### On the strain along [100] under uniaxial stress required for a given mean nearest-neighbour distance of AlGaIn4P6 (Pm)

The question is at which strain along [100] under uniaxial stress the mean nearest-neighbour distance of AlGaIn4P6 (Pm) reaches 2.4416 Å, within 0.0010 Å. I approached it with PET-MAD-S 1.6 calculations in UPET. Calculations can only be run at the following settings: -3, -1.5, 0, +1.5 and +3 %.

At 0 %, the calculation gives 2.4465 Å. At this point the result is too high. It is known that stretching a crystal usually moves its atoms apart, so the search moves to -1.5 %. This gives 2.4418 Å. That is close enough to the target of 2.4416 Å, and the search concludes after two runs.